## Control of the volume per atom of CuAu2 (P-3m1) by the biaxial strain in the (0001) plane

Calculations with PBE in VASP locate the biaxial strain in the (0001) plane at which the volume per atom of CuAu2 (P-3m1) comes to 16.12 Å³, accepting a deviation of 0.02 Å³. We compute this quantity only at -0.75, 0, +0.75 and +1.5 %.

A first calculation at 0 % gives 16.23 Å³.

The value so far is too high. Since stretching a crystal usually gives it more volume, the next run uses -0.75 %, which gives 16.12 Å³. This result lies within the tolerance, and the search ends.